### Screening crystals that contain niobium for a target Young's modulus

The task is to identify, among 17 crystals that contain niobium, one with a Young's modulus of 293 GPa within 10 GPa. Calculations with PET-MAD-S 1.6 in UPET are carried out for one candidate at a time. Earlier calculations provide the formation energy for every candidate, as set out in the following table.

\begin{tabular}{lrr}
\hline
candidate & structure & formation energy (eV/atom) \\
\hline
TaNb5N6 & Cm & -1.337 \\
Hf3Nb3CN5 & P2/m & -1.453 \\
TiNbSi2 & Pmmm & -0.427 \\
NbW2Si5Ge & I4mm & -0.301 \\
Hf2TaNbC4 & Imma & -0.934 \\
TiNb2CN2 & I4/mmm & -1.238 \\
Nb2Mo & P-3m1 & -0.040 \\
NbSi3Ge2C2 & P3m1 & 0.301 \\
TiNbGa6 & C2/m & -0.374 \\
NbMo2N3 & P6\_3/mmc & -0.727 \\
TaNb2W & Heusler & -0.019 \\
TaNbPd2 & Pmma & -0.358 \\
Nb2Mo3 & I4/mmm & -0.047 \\
Nb4C3N & Pm-3m & -0.804 \\
NbN & WC type & -1.367 \\
HfNbW4C6 & P3m1 & -0.157 \\
NbAl10W & P312 & -0.208 \\
\hline
\end{tabular}

Within crystals that contain niobium, earlier results suggest that the Young's modulus is mostly lower where the formation energy is higher. The candidates are chosen with this in mind.

1. The search started from NbN, for which the calculated Young's modulus is 466 GPa.
2. The result lies above the target. Accordingly, Nb4C3N was selected, whose formation energy of -0.804 eV/atom is higher. Its calculation yielded 298 GPa.

This identifies the crystal sought, and no further candidates need to be examined.